Finding the pressure that gives Ga3InSe3S (P3m1) a chosen lattice parameter c

The question now is at which pressure the lattice parameter c of Ga3InSe3S (P3m1) reaches 15.256 Å, to within 0.040 Å. I answer it with PET-OMat-S+D3(BJ) calculations in UPET 0.3.1. For this question I work with the settings 0, 1, 2, 3 and 4 GPa only, because those are the ones at which a run can be done.

At 2 GPa I obtain 15.425 Å. I have a value that is too high. Because pressure usually shortens the lattice parameters, the next setting to try is 4 GPa, and it yields 15.140 Å. A linear estimate based on the last two runs points to about 3.2 GPa. At 3 GPa, the nearest available setting, the result is 15.269 Å. That is within the tolerance, so I stop here.

The table below lists all the runs I have just described, in the order in which I made them.

```
pressure (GPa)   c (Å)
2               15.425
4               15.140
3               15.269
```